Which of the 13 crystals that contain nickel has a transverse speed of sound of 2.084 km/s, to within 0.050 km/s? Calculations with PBE in VASP 6.6.1 answer this, taking one candidate at a time. Earlier calculations give the following values of volume per atom for the candidates.

```
candidate   structure  volume per atom (Å³)
NiCuSn         I4/mmm                  15.2
K2NiF6          Fm-3m                  15.7
Ni3Rh      Cu3Au type                  11.8
InNi        CsCl type                  15.7
Ni2CuIr          Pmmm                  12.2
NiIr           P4/mmm                  12.8
NiRuSi2          P2_1                  12.3
NiAs2        fluorite                  16.8
TaNi2Ru        P4/mmm                  13.2
NiPd            P-3m1                  13.4
Al2NiCu        P4/mmm                  12.7
NiIrW2           Pmmm                  14.4
NiCu           P4/mmm                  11.4
```

In earlier results for crystals that contain nickel, the transverse speed of sound mostly falls as the volume per atom rises: a larger volume per atom goes with a lower transverse speed of sound. The candidates are chosen accordingly. Calculation begins with Ni2CuIr, which gives 2.621 km/s. Since the value lies above the target, NiPd is chosen for its larger volume per atom of 13.4 Å³. It yields 2.215 km/s. A straight line through the last two results puts the target at a volume per atom of about 13.8 Å³. Of the crystals left, NiIrW2 comes nearest, with 14.4 Å³, and gives 2.733 km/s. The result for NiIrW2 runs counter to the expected trend and moves away from the target, which shows that more than the volume per atom is involved. Further candidates are calculated. Since the value lies above the target, NiAs2 is chosen for its larger volume per atom of 16.8 Å³. It yields 2.051 km/s. With this result the crystal matches the target of 2.084 km/s within the tolerance, and the search stops.